### Biaxial strain in the (11-20) plane as a means of setting the in-plane stress of GaInAsN (R3m)

Using Quantum ESPRESSO 7.5 with PBEsol, we determine the biaxial strain in the (11-20) plane at which the in-plane stress of GaInAsN (R3m) comes to -1.54 GPa, allowing a tolerance of 0.30 GPa. Runs are limited to -2, -1, +1 and +2 %, and no intermediate settings are available.

We begin at +1 %, which gives 1.16 GPa.

Physically, more stretching needs more tensile stress. As the value so far is too high, the next run was made with -1 %, which yields -0.91 GPa.

The last two results define a straight line that meets the target at about -1.6 %. At -2 %, the nearest setting available, the value is -2.19 GPa.

None of the available settings gives a result within the tolerance of the target value. The target, -1.54 GPa, lies between the results for -2 % and -1 %, which are adjacent settings. The closest result is -0.91 GPa, for -1 %, and a straight line between the two results meets the target at about -1.5 %.